**Si7GeC8 (P3m1): adjusting strain along [0001] under uniaxial stress to reach a required volume per atom**

At which strain along [0001] under uniaxial stress does the volume per atom of Si7GeC8 (P3m1) reach 10.51 Å³, within 0.01 Å³? This is answered by calculations with r2SCAN in VASP 6.6.1. Calculations are available only at the following settings: -1, 0, +1 and +2 %.

The search starts at +1 %. The result there is 10.61 Å³. The current value is too high, and stretching a crystal usually gives it more volume. Accordingly, 0 % is chosen next. It gives 10.52 Å³. The target is reached within the tolerance after two runs, and the search ends here.